We search 10 crystals of four elements for a band gap of 1.705 eV, within 0.070 eV, running LDA in GPAW for one candidate at a time. Structural relaxation was done beforehand, with PBE.

The mean atomic masses of all candidates are available beforehand and listed here:

```
candidate    structure  mean atomic mass (u)
HfGeSn2O8         P2/m                    51
Cs2AgSbI6       P4/mmm                   126
Al3Ga3As2N4         Cm                    41
NiCuPdSn         F-43m                    87
TiAlInCu          P4mm                    63
AlGa2BiP4           Pm                    62
MgZnSn2O6           R3                    42
Cd5PbTe5Se        P3m1                   124
Al3InAs3P         Pmm2                    56
Ge4SN4O             Cm                    39
```

The choice is guided by earlier results for crystals of four elements, where a higher mean atomic mass mostly went along with a smaller band gap.

The first candidate is NiCuPdSn, with a band gap of 0.000 eV.

That's too low, so next is a crystal with a lower mean atomic mass: Ge4SN4O, at 39 u. It gives 2.179 eV.

A linear estimate based on the last two results gives a mean atomic mass of about 49 u. The closest remaining candidate, HfGeSn2O8 with 51 u, gives 1.111 eV.

A straight line through the last two results puts the target at a mean atomic mass of about 44 u. Of the remaining candidates, MgZnSn2O6 comes closest, with 42 u, and gives 1.734 eV.

This is the crystal we were looking for, so the search ends here.